### Locating a prescribed substitution energy within lead-doped crystals that contain carbon

Among 12 lead-doped crystals that contain carbon, the search looks for a substitution energy of 1.0 eV, allowing 0.2 eV. Each candidate is calculated separately with MACE-MPA-0 in MACE. The table lists the change in volume per atom of every candidate, taken from earlier calculations.

| candidate | crystal structure | defect | change in volume (%) |
|---|---|---|---|
| NbAlWC | P6_3mc | Pb-doped, cell of 32 atoms | 1.77 |
| Si4Ge3C | P-43m | Pb-doped, cell of 32 atoms | 2.17 |
| Nb6AlSiC4 | P-6m2 | Pb-doped, cell of 48 atoms | 0.62 |
| TiTaSi2C4 | P3m1 | Pb-doped, cell of 32 atoms | 2.66 |
| Ti2SnC | P6_3/mmc | Pb-doped, cell of 32 atoms | 0.52 |
| Al4C3 | R-3m | Pb-doped, cell of 28 atoms | 4.51 |
| TaVC2 | R-3m | Pb-doped, cell of 28 atoms | 2.95 |
| TaNbC2 | P-6m2 | Pb-doped, cell of 36 atoms | 1.73 |
| Ta2VC3 | Immm | Pb-doped, cell of 30 atoms | 2.40 |
| LiCdC12 | P6/mmm | Pb-doped, cell of 56 atoms | −4.83 |
| HfTi2CN2 | I4/mmm | Pb-doped, cell of 30 atoms | 4.02 |
| Al3InC3 | P-6m2 | Pb-doped, cell of 28 atoms | 0.56 |

The search is guided by earlier results for lead-doped crystals that contain carbon, in which a larger change in volume per atom mostly came with a higher substitution energy.

Run 1: Pb-doped TaVC2, with a substitution energy of 6.9 eV. Above target, so the next candidate is Pb-doped Ti2SnC, with a smaller change in volume per atom of 0.52 %. It gives 0.6 eV. A straight line through the last two results puts the target at a change in volume per atom of about 0.67 %. Of the remaining candidates, Pb-doped Nb6AlSiC4 comes nearest (0.62 %) and gives 1.2 eV. The crystal meets the criterion, so no further candidate is needed. Total: three runs.